Using r2SCAN in GPAW, we determine at which pressure the maximum zone-centre phonon frequency without LO shift of CrSi2 (P6_222) comes to 500.3 cm⁻¹, within 0.7 cm⁻¹. The runs were limited to 0, 1.5, 3 and 4.5 GPa, and any answer has to be chosen from among these settings.

A first calculation at 0 GPa yields 490.2 cm⁻¹. Run one used an extreme setting and fell short of the target. With only one direction left to try, 3 GPa came next and gave 500.3 cm⁻¹. With 500.3 cm⁻¹ at 3 GPa, the target is met, and we stop after two runs.